Task: find the strain along [010] under uniaxial stress at which the minimum direct gap of Ge2Bi2Te5 (Cm) reaches 0.42 eV, within 0.01 eV. Calculations with PBEsol in VASP. Runs are available only at -3, -2, -1 and 0 %.

First run at −1 % gives 0.36 eV. Below target, direction unknown from one point. Second run at −3 % gives 0.45 eV. A line through the last two results gives about −2.3 %. Nearest setting is −2 %, result 0.42 eV. This is within the tolerance around the target of 0.42 eV, so the search ends here after three runs.